The search is among 10 crystals that contain tin. The target is a minimum direct gap of 0.72 eV, within 0.02 eV. Calculations are made singly, with LDA in VASP. For the structures, an earlier relaxation with PBE+D3(BJ) was used. The mean atomic mass of each candidate is available beforehand. It is shown here.

| candidate | mean atomic mass (u) |
|---|---|
| SnSe2 (CdI2 type) | 92.2 |
| Sn5Se8S2 (P-3m1) | 86.0 |
| SnSeS (Cm) | 76.6 |
| Zr2TiSnN4Cl4 (Fmm2) | 45.6 |
| ZrSnS4 (P3m1) | 56.4 |
| ZrHfSn2S8 (Pm) | 63.6 |
| ZrSnSeS3 (P3m1) | 64.2 |
| HfSn2Se2S4 (Cm) | 78.0 |
| SnSeS (Pm) | 76.6 |
| Sn3Se4S2 (C2/m) | 81.8 |

The choice is guided by earlier results for crystals that contain tin. In these, a higher mean atomic mass mostly went with a smaller minimum direct gap. The first candidate is SnSe2. Its minimum direct gap comes out as 0.65 eV. The value is too low. The next candidate, Sn5Se8S2, has a lower mean atomic mass (86.0 u). For it, 0.69 eV is obtained. The last two results are joined by a straight line. It meets the target near a mean atomic mass of 81.3 u. So Sn3Se4S2 is taken, at 81.8 u, and gives 0.55 eV. The result for Sn3Se4S2 does not follow the rule of thumb. It is further from the target. More than the mean atomic mass must matter. The search continues. To raise the value, we try SnSeS (Cm), with a mean atomic mass of 76.6 u, which is lower. It returns 0.71 eV. This is the crystal that was looked for, and the search ends.